Screening crystals that contain barium by maximum instantaneous d-shell moment

The question is which of 8 crystals that contain barium reaches a maximum instantaneous d-shell moment of 2.572 μB, to within 0.090 μB. Each candidate is calculated separately with PBEsol+DMFT, using w2dynamics. The crystal structures were relaxed beforehand with a different method, PBEsol. The calculations assume a paramagnet at 600 K.

Before choosing, we collect what is already known. Earlier calculations provide the maximum lasting d-shell moment for each candidate:

| candidate | max. lasting moment of a d shell (μB) |
|---|---|
| BaMn2Al2 (I4/mmm) | 3.37 |
| BaMoO3 (cubic perovskite) | 0.45 |
| Ba2NiPtO6 (P3m1) | 0.00 |
| BaTiGaIr (F-43m) | 0.12 |
| Ba2SrRuO6 (R-3) | 1.45 |
| BaCo2Ge2 (I4/mmm) | 0.12 |
| BaMn3O4 (Cmmm) | 4.74 |
| Ba2FePbO6 (Fm-3m) | 3.49 |

The choice is guided by earlier results for crystals that contain barium. In these, the crystals with a larger maximum lasting d-shell moment mostly also have a larger maximum instantaneous d-shell moment.

The first calculation is for BaMoO3 and gives 1.775 μB. Too low. Following the rule of thumb, we pick Ba2SrRuO6, with a larger maximum lasting d-shell moment of 1.45 μB. The result is 2.105 μB. From the last two results, a straight line points to a maximum lasting d-shell moment near 2.87 μB. BaMn2Al2 is nearest among those left, with 3.37 μB, and gives 3.541 μB. No crystal was found. To see why the search stops, compare two facts. First, the results so far and the search rule require a maximum lasting d-shell moment between 1.45 μB and 3.37 μB. Second, none of the candidates not yet tried lies in that range. The result nearest to the range was 2.105 μB, for Ba2SrRuO6.